Among 10 crystals that contain hafnium, I looked for one with a minimum direct gap of 2.879 eV, within 0.070 eV. I calculated the minimum direct gap with GLLB-SC in GPAW 26.7.0, one candidate at a time. I took the crystal structures as relaxed with r2SCAN+D3(BJ) and did not relax them again. The table below gives the known mean atomic mass of every candidate.

| candidate | structure | mean atomic mass (u) |
|---|---|---|
| ZrHf4S10 | C2/m | 75.05 |
| HfSeS | C2/m | 96.51 |
| Hf3Se2S4 | P-1 | 91.29 |
| ZrHfTiS6 | R3 | 56.66 |
| HfPtSe2S2 | Pm | 99.27 |
| ZrHfSe3S | Cm | 89.78 |
| ZrHf4Se10 | C2/m | 106.33 |
| HfCl4 | P2/c | 64.06 |
| HfPtSe2S2 | P3m1 | 99.27 |
| HfPtS4 | C2/m | 83.64 |

In my earlier results for crystals that contain hafnium, those with a higher mean atomic mass mostly have a smaller minimum direct gap. I used this to guide the choice, but only within crystals that contain hafnium.

For the first candidate, HfPtS4, I obtained 1.421 eV. The result was below the target, so the next run was HfCl4, with its lower mean atomic mass of 64.06 u. It gave 6.405 eV. A straight line through the last two results puts the target at a mean atomic mass of about 77.91 u. Of the candidates left, ZrHf4S10 comes nearest with 75.05 u, and it gave 2.048 eV. The search ended with no crystal found. From the rule I followed and the values collected so far, I expected the mean atomic mass of the wanted crystal to fall between 64.06 u and 75.05 u. No candidate left untried has a mean atomic mass in that interval. Of the crystals I did compute, ZrHf4S10 came closest, with 2.048 eV.